You want to know which of 15 films with (001) faces that contain silicon comes to a density of states near the Fermi level of 0.379 states/eV per atom, give or take 0.020 states/eV per atom. I work through them one at a time with PBE in VASP 6.6.1. Here is the mean nearest-neighbour distance for each candidate, as known from earlier calculations.

| candidate | crystal structure | film | mean nearest-neighbour distance (Å) |
|---|---|---|---|
| TaNbSi4(001) | – | 9 Å, Nb at the surface | 2.57 |
| TiTa2Si6(001) | C222 | 6.6 Å | 2.58 |
| Ti4AlSi3(001) | – | 10 Å, Al at the surface | 2.50 |
| LaMnSi2(001) | Cmcm | 8.1 Å | 2.54 |
| Ni4Si2GeSn(001) | – | 12 Å, Sn at the surface | 2.33 |
| Ti4Si3Sn(001) | – | 10 Å, Sn at the surface | 2.53 |
| CoPdSi2(001) | P2_1 | 4.7 Å | 2.35 |
| TiSi(001) | Pnma | 12.5 Å | 2.47 |
| NiSi(001) | P2_13 | 11.3 Å | 2.33 |
| W2Si3Ge(001) | Imma | 12.0 Å | 2.58 |
| TaSi2(001) | Fddd | 6.5 Å | 2.60 |
| Ni3Si2Ge(001) | – | 8 Å, Ge at the surface | 2.30 |
| W3Si4As2(001) | – | 12 Å, As at the surface | 2.63 |
| CeSi(001) | Pnma | 5.9 Å | 2.69 |
| TiNiSi(001) | P4/nmm | 18.6 Å | 2.44 |

The choice follows a trend from earlier results for films with (001) faces that contain silicon: a larger mean nearest-neighbour distance mostly comes with a higher density of states near the Fermi level. For Ti4Si3Sn(001), the first candidate, the density of states near the Fermi level comes out at 0.580 states/eV per atom. The value is too high. Next is Ti4AlSi3(001), with a smaller mean nearest-neighbour distance of 2.50 Å, and it gives 0.777 states/eV per atom. The value for Ti4AlSi3(001) moves away from the target, which shows that the mean nearest-neighbour distance is not the whole story. Since the result lies above the target, I pick TiNiSi(001), whose mean nearest-neighbour distance is smaller at 2.44 Å. It gives 0.543 states/eV per atom. Too high, so I move to a smaller mean nearest-neighbour distance. CoPdSi2(001) has 2.35 Å and comes out at 0.559 states/eV per atom. CoPdSi2(001) breaks the rule of thumb and lands further from the target. The mean nearest-neighbour distance is only part of it. Since the result lies above the target, I pick Ni4Si2GeSn(001), whose mean nearest-neighbour distance is smaller at 2.33 Å. It gives 0.425 states/eV per atom. Too high, so I move to a smaller mean nearest-neighbour distance. Ni3Si2Ge(001) has 2.30 Å and comes out at 0.396 states/eV per atom. This lies within the tolerance, so the search ends with this crystal after six runs.